### Screening of crystals of three elements for a prescribed transverse speed of sound

The search covers 14 crystals of three elements, with a target transverse speed of sound of 4.30 km/s and a tolerance of 0.20 km/s. Calculations are made with PBE in the unnamed code, one candidate at a time. For each candidate, the volume per atom from previous calculations is shown in the table below.

<table>
<tr><th>candidate</th><th>volume per atom (Å³)</th></tr>
<tr><td>In2SbAs (R3m)</td><td>33.007</td></tr>
<tr><td>GePb4C3 (P-43m)</td><td>22.509</td></tr>
<tr><td>Ga3InSb4 (Amm2)</td><td>31.621</td></tr>
<tr><td>TiAl2Pt (Heusler)</td><td>15.206</td></tr>
<tr><td>InAu7O4 (C2/m)</td><td>19.271</td></tr>
<tr><td>Sc2ZnO4 (spinel)</td><td>12.174</td></tr>
<tr><td>NiRuSi2 (P2_1)</td><td>12.310</td></tr>
<tr><td>HfPdBi (I4mm)</td><td>22.285</td></tr>
<tr><td>ScTaCo2 (P4/mmm)</td><td>15.087</td></tr>
<tr><td>MgSiO3 (R-3)</td><td>9.062</td></tr>
<tr><td>TiWO4 (Cmmm)</td><td>11.042</td></tr>
<tr><td>Al5GaN6 (P31m)</td><td>10.829</td></tr>
<tr><td>SrWO4 (I4_1/amd)</td><td>17.427</td></tr>
<tr><td>Sc3GaN4 (R-3m)</td><td>11.040</td></tr>
</table>

Earlier results for crystals of three elements show that those with a larger volume per atom mostly have a lower transverse speed of sound. This is used to guide the choice of candidates. A transverse speed of sound of 5.64 km/s is obtained for MgSiO3, the first candidate. Since the value is too high, ScTaCo2 is calculated next for its larger volume per atom of 15.087 Å³. The result is 2.61 km/s. A linear estimate from the last two results places the target near a volume per atom of 11.727 Å³. The closest remaining candidate, Sc2ZnO4 at 12.174 Å³, yields 4.18 km/s. The crystal sought is thus identified after three runs.